**Finding a crystal with a set density of states near the Fermi level among crystals that contain ruthenium**

The task is to find, among 10 crystals that contain ruthenium, a crystal whose density of states near the Fermi level is 1.386 states/eV per atom to within 0.050 states/eV per atom. Each candidate is calculated separately using VASP 6.6.1 with r2SCAN. For the structures I used geometries previously relaxed with PBEsol.

For every candidate I already have the mean atomic mass, given in this table.

| candidate | structure | mean atomic mass (u) |
|---|---|---|
| AlRuBi2O6 | C2/m | 64 |
| RuMoN2 | R-3m | 56 |
| La2ScRuO6 | P4/mmm | 52 |
| Ti2Ru | antifluorite | 66 |
| PdRu3Si4 | Amm2 | 65 |
| NiPdPtRu | Pmmm | 115 |
| Ti4Co4NiRu | P4/mmm | 59 |
| Co3Ru | P6_3/mmc | 69 |
| TiTaNb2Ru4 | Amm2 | 102 |
| NaLaRu2O6 | P4/mmm | 46 |

I used a trend from earlier results for crystals that contain ruthenium. Those with a higher mean atomic mass mostly also have a higher density of states near the Fermi level. Starting with Ti4Co4NiRu, I get 0.884 states/eV per atom for the density of states near the Fermi level. The value is too low. So the next pick is Ti2Ru, whose mean atomic mass is higher, at 66 u. It gives 1.363 states/eV per atom. I therefore ended the search here, since this is the crystal I set out to find.